We sought the biaxial strain in the (010) plane at which Ca2FeMoO6 (P2_1/c) had a mean nearest-neighbour distance of 2.027 Å, within 0.002 Å, and answered the question with PET-MAD-S 1.6 in UPET. Only the settings -3, -1.5, 0, +1.5 and +3 % were open to calculation.

Starting at 0 %, the calculation gave 2.012 Å. So far the result had been too low. It is known that stretching a crystal usually moves its atoms apart. The search therefore moved to +3 %, and this gave 2.028 Å. It fell within the tolerance, so the search stopped at this point.